The question is which strain along [0001] under uniaxial stress brings the transverse strain of Si5Ge6Pb (P3m1) to −0.35 %, with a tolerance of 0.05 %. It is answered with RPBE calculations in SIESTA. Only the following settings can be computed: -2, -1, +1 and +2 %.

At −2 %, the first calculation gives 0.55 %. The next run uses −1 % and gives 0.29 %. It was chosen because the value so far is too high and a crystal that is stretched in one direction usually shrinks across it. A straight line through the last two runs reaches the target at about +1.5 %. The nearest available setting is +1 %, which gives −0.22 %. Continuing in the same direction, the next run is at +2 % and yields −0.38 %. This run is within the tolerance. No further settings are tried.